### Finding a given minimum direct gap among sheets that contain indium

Calculations with PBEsol+D3 in SIESTA are used, one candidate at a time, to find which of 8 sheets that contain indium reaches a minimum direct gap of 1.735 eV, allowing 0.040 eV.

Earlier calculations give the mean nearest-neighbour distance of each candidate, as listed in the table below.

```
candidate,form,mean nearest-neighbour distance (Å)
InS,3 layers,2.5603
GaInTe2,"turned 180°, Te over Te",2.6788
In2TeSe,2 layers,2.7374
GaInS2,single layer,2.4392
In3Se2S,2 layers,2.5924
In4Se3S,single layer,2.6074
GaInSe2,single layer,2.5654
InSe,3 layers,2.6532
```

Earlier results for sheets that contain indium point to a tendency for the minimum direct gap to be smaller when the mean nearest-neighbour distance is larger, and the search makes use of this.

First to be calculated is GaInS2, which comes out at 2.340 eV.

That is too high, so a crystal with a larger mean nearest-neighbour distance is chosen next: GaInSe2, whose mean nearest-neighbour distance is 2.5654 Å. It gives 1.757 eV.

The answer is therefore GaInSe2, with 1.757 eV, found in two runs.